Target effective electron mass: a search over crystals of space group Cm

Target: an effective electron mass of 0.28 mₑ, within 0.02 mₑ, among 12 crystals of space group Cm. Candidates are computed one by one using PBEsol in GPAW.

From earlier calculations, the candidates have the following band gaps:

| candidate | band gap (eV) |
|---|---|
| Cd4Se3S | 0.614 |
| Zn4TeSe2S | 0.870 |
| Al3GaSb3As | 0.408 |
| Zn2SO | 1.192 |
| Al3In3Sb2As2P2 | 0.559 |
| Sc2FeBiO6 | 1.102 |
| Al5InN6 | 2.460 |
| BaZr2PbO6 | 3.395 |
| AlSbP2 | 0.336 |
| Zr2SiGe3N8 | 1.082 |
| Al6SbAs5 | 0.984 |
| MgZn3Se4 | 1.452 |

Among crystals of space group Cm, a larger band gap has mostly gone with a larger effective electron mass in earlier results. The choice follows this.

1. The first candidate is Zn2SO, with an effective electron mass of 0.16 mₑ.
2. Since the value is too low, we pick MgZn3Se4 with its larger band gap (1.452 eV) and obtain 0.11 mₑ.
3. The result for MgZn3Se4 moved away from the target, against the rule of thumb, so the band gap is not all that counts. The search continues. Since the value is too low, we pick Al5InN6 with its larger band gap (2.460 eV) and obtain 0.28 mₑ.

That matches 0.28 mₑ within tolerance, and this crystal is the one looked for, found after three runs.